### Determination of the biaxial strain in the (0001) plane at which AlGa7As6P2 (R3) attains a target density

For AlGa7As6P2 (R3), the biaxial strain in the (0001) plane giving a density of 4.90 g/cm³, with a tolerance of 0.01 g/cm³, was searched for. The calculations were carried out at the GFN1-xTB level using tblite. Calculations can be performed only at the following settings: -1.2, 0, +1.2 and +2.4 %.

Initially, +2.4 % was used, and 4.82 g/cm³ was obtained. A value that is too low has been obtained up to this point. Since stretching a crystal usually lowers its density, the setting 0 % is selected next, and the result is 4.98 g/cm³.

The last two results, joined by a straight line, place the target at about +1.2 %. At +1.2 %, the nearest setting available, 4.90 g/cm³ was obtained. This lies within the tolerance, and the search is ended.